**A set heat capacity at 300 K sought among crystals of space group I4_1/amd**

Task: find which of 13 crystals of space group I4_1/amd had a heat capacity at 300 K of 22.7 J/(K·mol of atoms), within 0.2 J/(K·mol of atoms). The heat capacity at 300 K was calculated with PET-OMAD-S in UPET, one candidate at a time. Values of mean nearest-neighbour distance from earlier calculations, one per candidate:

| candidate | mean nearest-neighbour distance (Å) |
|---|---|
| SnSiO4 | 1.712 |
| HfO2 | 2.047 |
| NbAl | 2.763 |
| MoB | 2.083 |
| Si | 2.478 |
| SnO2 | 2.062 |
| Ge2Sn | 2.546 |
| YVO4 | 1.804 |
| ZrTiO4 | 1.847 |
| LuAsO4 | 1.817 |
| Ge2C | 2.039 |
| HfSiO4 | 1.711 |
| LiInO2 | 2.171 |

For crystals of space group I4_1/amd, earlier results showed mean nearest-neighbour distance and heat capacity at 300 K rising together: where the mean nearest-neighbour distance was larger, the heat capacity at 300 K was mostly higher as well. The candidates were chosen accordingly.

Started with MoB, which gave 18.8 J/(K·mol of atoms). Since the value was too low, the next candidate needed a larger mean nearest-neighbour distance. NbAl, at 2.763 Å, was run and gave 23.0 J/(K·mol of atoms). Since the value was too high, the next candidate needed a smaller mean nearest-neighbour distance. Ge2Sn, at 2.546 Å, was run and gave 23.7 J/(K·mol of atoms). Contrary to the guide, Ge2Sn gave a result further from the target, which showed that the mean nearest-neighbour distance was not all that counted. Search continued. To bring the value down toward the target, a smaller mean nearest-neighbour distance was tried: Si, at 2.478 Å, which gave 22.6 J/(K·mol of atoms). The value fell within the tolerance, so the search ended with this crystal.